Target lattice parameter c for CdS (P6_3mc) and the pressure that yields it

Question: at which pressure does the lattice parameter c of CdS (P6_3mc) reach 13.82 Å, within 0.01 Å? Calculations with RPBE in VASP 6.6.1 answer it. Runs are available only at 0, 0.5, 1 and 1.5 GPa.

The first run is at 1.5 GPa. It gives 13.73 Å.

So far the value is too low. The search moves to 1 GPa because pressure usually shortens the lattice parameters. Result: 13.77 Å.

A linear estimate from the last two runs puts the target at about 0.37 GPa. The next run is at 0.5 GPa, the nearest setting. Result: 13.82 Å.

This meets the target of 13.82 Å. No further runs.